Dependence of the density of PaIr3 (Cu3Au type) on biaxial strain in the (001) plane

At which biaxial strain in the (001) plane does the density of PaIr3 (Cu3Au type) equal 20.64 g/cm³, within 0.05 g/cm³? PBEsol calculations in the unnamed code are used to answer this. Runs are available at -2.4, -1.2, 0, +1.2 and +2.4 % and at no intermediate or further settings.

A first run at 0 % results in 20.38 g/cm³. Because stretching a crystal usually lowers its density, a value that is too low indicates which side to search. The next setting was −1.2 %, and the result was 20.65 g/cm³. This meets the target within the tolerance. The search stops here, with two runs made in total. An interpolation between the runs gives about −1.16 % for exactly 20.64 g/cm³.